To find which of 8 crystals that contain sodium reaches a band gap of 0.96 eV (within 0.10 eV), I calculated candidates one after the other using LDA in GPAW 26.7.0. Relaxation of the structures was done earlier, with r2SCAN.

The mean atomic mass was already known for every candidate, as listed below.

```
candidate           mean atomic mass (u)
NaLiY2S4 (Cm)                       42.0
K3NaTeSeO8 (P3m1)                   33.9
NaCl (rock salt)                    29.2
NaNbO3 (P4/mbm)                     32.8
K3NaCrCl6 (R-3m)                    36.8
NaLi2LaSb2 (P-3m1)                  69.9
NaNbO3 (Cmcm)                       32.8
NaTl2RhF6 (Fm-3m)                   64.9
```

To choose, I relied on what earlier results show for crystals that contain sodium: where the mean atomic mass is higher, the band gap is mostly smaller.

I started with K3NaCrCl6, which gave 0.00 eV. That is too low, so the next candidate needed a lower mean atomic mass: NaCl, with 29.2 u. It gave 4.81 eV. A straight line through the last two results puts the target at a mean atomic mass of about 35.3 u. Of the candidates left, K3NaTeSeO8 comes nearest (33.9 u), and it gave 2.79 eV. Unfortunately, the search ended without finding it. What the results and the search rule point to is a mean atomic mass between 33.9 u and 36.8 u, and there is no untested candidate left in that range. The closest value was that of K3NaCrCl6, at 0.00 eV.